This search looks for a crystal with a substitution energy of 1.18 eV, within 0.06 eV, among 8 phosphorus-doped crystals. Each candidate in turn gets an r2SCAN+rVV10 calculation in VASP 6.6.1. From earlier calculations, the change in volume per atom of every candidate is already known:

```
candidate   crystal structure                     defect  change in volume (%)
SnO                    P4/nmm  P-doped, cell of 32 atoms                  −1.5
MoTe2                P6_3/mmc  P-doped, cell of 24 atoms                   1.1
GeBiSbTe4                 R3m  P-doped, cell of 28 atoms                  −3.0
WSeS                    P-6m2  P-doped, cell of 24 atoms                  −0.6
PbSb2Te4                 R-3m  P-doped, cell of 28 atoms                  −2.9
Si4SnC5                    Cm  P-doped, cell of 30 atoms                   3.5
NbW2SnS8                P-6m2  P-doped, cell of 36 atoms                   0.2
GeSb2Te3Se                 Pm  P-doped, cell of 28 atoms                  −2.4
```

The choice follows a trend in earlier results for phosphorus-doped crystals: where the change in volume per atom is larger, the substitution energy is mostly higher as well. The first candidate is P-doped WSeS, with a substitution energy of 1.71 eV. Too high, so we turn to P-doped GeSb2Te3Se, whose change in volume per atom of −2.4 % is smaller. It gives 1.16 eV. This meets the target of 1.18 eV, and the search stops after two runs.